## Tuning the mean nearest-neighbour distance of SrSnO3 (I4/mcm) through the strain along [001] under uniaxial stress

Calculations with PBEsol in VASP 6.6.1 are used to find the strain along [001] under uniaxial stress at which SrSnO3 (I4/mcm) has a mean nearest-neighbour distance of 2.1648 Å, to within 0.0004 Å. The choice is limited to 0, +0.75, +1.5 and +2.25 %, because runs were possible only at these settings.

Starting at +2.25 % gives a value of 2.1704 Å.

Up to this point the value was too high. It is known that stretching a crystal usually moves its atoms apart, so the search moved to +0.75 % and obtained 2.1648 Å.

This is within the tolerance, so the search ended after two runs.